The aim is to find the biaxial strain in the (001) plane at which La2PtSi6 (Amm2) has a volume per atom of 19.31 Å³, within 0.03 Å³. The runs use PBEsol in VASP 6.6.1. Calculations are available only at -2.4, -1.6, -0.8 and 0 %.

The first run, at -0.8 %, gives 19.76 Å³.

The last result was too high. In general, stretching a crystal usually gives it more volume. This led to -1.6 % as the next setting, with a result of 19.54 Å³.

A linear estimate from the last two runs puts the target near -2.44 %. The closest setting is -2.4 %, which gives 19.33 Å³.

This is within the tolerance, and the search ended.